Here the pressure is varied until the calculated maximum zone-centre phonon frequency without LO shift of AlCo (CsCl type) lies within 3.0 cm⁻¹ of 410.0 cm⁻¹. All runs use EAM in LAMMPS 22 Jul 2025. No runs can be made between the listed settings, which are 0, 3, 6, 9 and 12 GPa.

At 0 GPa, the starting point, the result is 372.8 cm⁻¹. With the starting setting at the edge of what is available and its result below the target, the search can only proceed in one direction. It moves to 6 GPa, where the calculation returns 404.1 cm⁻¹. The direction of the last step was right but its size was too small, so 12 GPa is tried next and gives 431.9 cm⁻¹. With the target enclosed by the runs at 6 GPa and 12 GPa, a setting in between, 9 GPa, is chosen next. It gives 418.4 cm⁻¹. The settings 6 GPa and 9 GPa are neighbours among those available, and the target of 410.0 cm⁻¹ lies between their results, yet neither result falls within the tolerance. The closest is 6 GPa, with 404.1 cm⁻¹. A straight line between the two results reaches the target at about 7.2 GPa.